### Defect formation energy as a selection criterion for gallium vacancies in crystals that contain nitrogen

A defect formation energy of 7.20 eV, within 0.05 eV, is the target of this search among 9 gallium vacancies in crystals that contain nitrogen. For each candidate, the defect formation energy is obtained from a separate SevenNet-0 calculation in SevenNet.

Below, each candidate is listed with its outward shift of the neighbours from earlier calculations.

```
candidate	crystal structure	defect	mean outward shift of neighbours (Å)
ScGaN2	P-4m2	Ga vacancy, cell of 31 atoms	0.386
Al2Ga3InN6	P3m1	Ga vacancy (site 2 of 3), cell of 35 atoms	0.272
Al2Ga3N5	Cm	Ga vacancy (site 1 of 3), cell of 29 atoms	0.114
GaIn3N4	P-43m	Ga vacancy, cell of 31 atoms	0.348
GaAl3N4	Cm	Ga vacancy, −2.25% biaxial strain in the (001) plane, cell of 31 atoms	0.382
GaInN2	P3m1	Ga vacancy (site 2 of 2), +2.4% biaxial strain in the (0001) plane, cell of 31 atoms	0.347
AlGa4InN6	P3m1	Ga vacancy (site 2 of 4), cell of 35 atoms	0.297
AlGa2N3	Imm2	Ga vacancy, cell of 29 atoms	0.122
GaAlN2	P3m1	Ga vacancy (site 1 of 2), cell of 31 atoms	0.291
```

In earlier results for gallium vacancies in crystals that contain nitrogen, the defect formation energy is mostly lower when the outward shift of the neighbours is larger. The selection of candidates is based on this.

1. The first candidate is the Ga vacancy in ScGaN2, for which a defect formation energy of 6.05 eV is obtained.
2. This result is below the target, so a crystal with a smaller outward shift of the neighbours is taken next: the Ga vacancy in Al2Ga3N5, whose outward shift of the neighbours is 0.114 Å. It gives 7.57 eV.
3. The last result exceeds the target. A candidate with a larger outward shift of the neighbours is therefore calculated: the Ga vacancy in AlGa2N3 (0.122 Å), which yields 7.55 eV.
4. This result is above the target, so a crystal with a larger outward shift of the neighbours is taken next: the Ga vacancy in Al2Ga3InN6, whose outward shift of the neighbours is 0.272 Å. It gives 7.09 eV.

The search was concluded without a match after four runs. Based on the results obtained and the rule used to guide the search, the sought crystal is expected to have an outward shift of the neighbours between 0.122 Å and 0.272 Å, but none of the untried candidates falls within this range. The closest result was obtained for the Ga vacancy in Al2Ga3InN6, with 7.09 eV.